We look for the strain along [1-100] under uniaxial stress that brings the volume per atom of Ge2Bi2Te5 (R3m) to 30.120 Å³, within 0.010 Å³, using LDA calculations in CP2K. Only the settings -1.5, -1, -0.5 and 0 % are available for runs.

First run: 0 %, giving 30.265 Å³. The result so far is too high. As stretching a crystal usually gives it more volume, the search moves to −0.5 %, which yields 30.201 Å³. The last two runs give a linear estimate of about −1.13 %. At −1 %, the nearest available setting, the result is 30.116 Å³. The target 30.120 Å³ is met within the tolerance, and the search ends.